The task is to find which of 15 crystals of four elements has a transverse speed of sound of 2.76 km/s, to within 0.09 km/s. The transverse speed of sound is calculated for one candidate at a time with SevenNet-l3i5 in SevenNet.

The candidates and their known mean atomic masses are listed below.

```
candidate           mean atomic mass (u)
Ba2SrZr3O9 (P-3m1)                 52.00
AlW3MoS8 (R3m)                     71.61
KLaTi2O6 (Fm-3m)                   36.97
Ga7SbAs2P4 (Cm)                    63.11
Ta2Nb2CN3 (P-6m2)                  75.22
BaSrZr2O6 (Fm-3m)                  50.34
LuY2ScO6 (R3)                      49.37
BaSrCu4O4 (I-4m2)                  54.31
Ba2PbBiO6 (C2/m)                   78.68
La2TeSO2 (C2/m)                    78.25
Ba2CeNbO6 (P4/mmm)                 60.37
Zn2Ge2AsP3 (C2)                    55.48
Y2Sc2AlN5 (R3m)                    36.47
NaLaSi2O6 (P4/mmm)                 31.41
Ba2NbFeO6 (P4/mmm)                 51.94
```

For crystals of four elements, previous results indicate that the transverse speed of sound is mostly lower where the mean atomic mass is higher. The choice of the next candidate follows this trend. The first calculation, for La2TeSO2, yields 2.23 km/s. Next comes AlW3MoS8, chosen for its lower mean atomic mass of 71.61 u because the last result was too low, and it yields 2.07 km/s. Contrary to the rule of thumb, AlW3MoS8 took the value further from the target, which shows that more than the mean atomic mass is involved. Next comes Ba2CeNbO6, chosen for its lower mean atomic mass of 60.37 u because the last result was too low, and it yields 3.09 km/s. The straight line through the two latest results meets the target at a mean atomic mass of about 64.01 u. Among the remaining crystals Ga7SbAs2P4, with 63.11 u, is closest, and its result is 2.71 km/s. That matches the target of 2.76 km/s, so this is the crystal being looked for.